## Searching crystals of two elements for a target density

Which of these 14 crystals of two elements has a density of 10.874 g/cm³, give or take 0.300 g/cm³? We go through them one by one, computing the density with PBE+D3 in CP2K 2026.2.

Each candidate's mean atomic mass is already available, as listed here:

```
candidate,structure,mean atomic mass (u)
NaBi2,cubic Laves,147.0
ZnTe,zinc blende,96.5
CsAu2,P6/mmm,175.6
Li2S,antifluorite,15.3
Sn2Pb,P2,148.2
Zn2Au,antifluorite,109.2
AgPb3,Cu3Au type,182.4
SiC,zinc blende,20.0
In2O3,R3m,55.5
AgAs3,Cu3Au type,83.2
SrCa3,P6_3/mmc,52.0
Bi2Se3,Pnma,131.0
BaC2,P6/mmm,53.8
CaCd,CsCl type,76.2
```

What guides the choice is a trend in earlier results for crystals of two elements: where the mean atomic mass is higher, the density is mostly higher too.

The first calculation is for Bi2Se3, and the result is 7.495 g/cm³. We're below the target, so we pick AgPb3, whose mean atomic mass of 182.4 u is higher. That gives 10.710 g/cm³. So this is the crystal we were looking for.